## Which of the crystals that contain indium has the wanted maximum zone-centre phonon frequency without LO shift

I was looking for one among 10 crystals that contain indium with a maximum zone-centre phonon frequency without LO shift of 609 cm⁻¹, to within 20 cm⁻¹. Each candidate was calculated in turn in VASP using PBEsol. The table below lists the volume per atom of each candidate, taken from earlier calculations.

| candidate | structure | volume per atom (Å³) |
|---|---|---|
| Ta3In | P4/mmm | 18.38 |
| YAl2InN4 | P-42m | 13.29 |
| LiInC12 | P6/mmm | 11.27 |
| MgGaIn2 | I-4m2 | 22.00 |
| In4Sb3N | P-4m2 | 28.67 |
| AlInO3 | R3c | 10.21 |
| AlInCd2O5 | P6_3/mmc | 13.65 |
| ScInS2 | R3m | 21.60 |
| Y2GaInN4 | P2/m | 12.63 |
| ScIn3N4 | P-43m | 15.17 |

I relied on a trend seen in earlier results for crystals that contain indium: a larger volume per atom mostly came with a lower maximum zone-centre phonon frequency without LO shift.

The first candidate was AlInO3, and its maximum zone-centre phonon frequency without LO shift came out as 676 cm⁻¹. That was too high, so I took a crystal with a larger volume per atom next: LiInC12, with a volume per atom of 11.27 Å³. It gave 1428 cm⁻¹. The step to LiInC12 led away from the target, against expectation, so the volume per atom did not tell the whole story. The search continued. Since the value was too high, I went for MgGaIn2, with a larger volume per atom of 22.00 Å³. It came out at 181 cm⁻¹. A straight line through the last two results put the target at a volume per atom of about 18.32 Å³. Of the crystals left, Ta3In came nearest (18.38 Å³), and it gave 184 cm⁻¹. That was too low, so I took a crystal with a smaller volume per atom next: Y2GaInN4, with a volume per atom of 12.63 Å³. It gave 601 cm⁻¹. That was it: Y2GaInN4 came out at 601 cm⁻¹, meeting the target of 609 cm⁻¹. The search took five runs.